Among 14 crystals that contain cobalt, we look for one with a density of 9.317 g/cm³, within 0.200 g/cm³. We calculate candidates one by one with PBE in VASP 6.6.1.

Our starting point is the mean atomic mass of each candidate, listed below.

| candidate | structure | mean atomic mass (u) |
|---|---|---|
| Co2SiGe | Pmma | 55 |
| CoCu2SnS4 | C2 | 54 |
| Fe4Co3Pt | Cmmm | 74 |
| Gd2Al4Ga4Co | P4/mmm | 69 |
| Fe2Co4SiPb | R-3m | 73 |
| Fe2Co2NiPd | P4/mmm | 66 |
| HfCo3B2 | P6/mmm | 63 |
| FeCo2Ge | Heusler | 62 |
| Co2Pd | P-6m2 | 75 |
| MnCoPdPt | P4mm | 104 |
| Fe2Co6Ni6PdPt | I4mm | 70 |
| FeCoNiPd | Pmmm | 70 |
| TiCo2Pd | P4mm | 68 |
| CoRu3Si4 | Pm | 59 |

For crystals that contain cobalt, earlier results link a higher mean atomic mass to a higher density in most cases. We let this steer the search.

The first candidate is TiCo2Pd. It gives 8.495 g/cm³.

We need a higher value, so we choose Fe4Co3Pt, with a higher mean atomic mass of 74 u. Its result is 10.154 g/cm³.

Too high. A lower mean atomic mass should help, so we try Gd2Al4Ga4Co (69 u) and get 6.251 g/cm³.

A linear estimate from the last two results points to a mean atomic mass of about 73 u. We take Fe2Co4SiPb, at 73 u the closest remaining candidate, and obtain 9.512 g/cm³.

This crystal meets the requirement, and we end the search.